## Matching a required density within crystals that contain nitrogen

I am looking for a crystal among 9 crystals that contain nitrogen whose density is 8.16 g/cm³, give or take 0.20 g/cm³. Each candidate is calculated separately with PET-OMAD-S in UPET.

The mean atomic mass is already known for every candidate and is listed below.

```
candidate          mean atomic mass (u)
TaV2CN2 (Amm2)                       54
ZnCN2 (I-42d)                        26
MgMoN2 (P-6m2)                       37
ScAl3N4 (P3m1)                       23
Zr4P3N (Pm-3m)                       59
Ta2Nb4N3 (C2/m)                      86
Sc2AlIn2N5 (R3m)                     42
Sc2TaNbN4 (P-6m2)                    52
Al3InN4 (Pm-3m)                      31
```

My choice follows a trend from earlier results for crystals that contain nitrogen: a higher mean atomic mass mostly means a higher density.

I began with Al3InN4. Its density comes out as 5.45 g/cm³. Below the target, so next comes Sc2TaNbN4, whose mean atomic mass is higher at 52 u. It gives 8.25 g/cm³. The result meets the target value 8.16 g/cm³, so this is the crystal I was looking for.